Finding the share of Ti replaced by Hf at which TiN (rock salt) reaches a target Poisson's ratio

We want a Poisson's ratio of 0.2355 for TiN (rock salt), within 0.0010. The setting to change is the share of Ti replaced by Hf. All runs are LDA calculations in VASP. Only a fixed set of settings can be used. These are 0, 25, 50, 75 and 100 %.

Our first calculation is at 0 %. It yields 0.2249. We started at an extreme setting. The value there is too low. This leaves settings on one side only. Next comes 25 %, with a result of 0.2355. The value matches 0.2355 within the tolerance, and no further run is needed.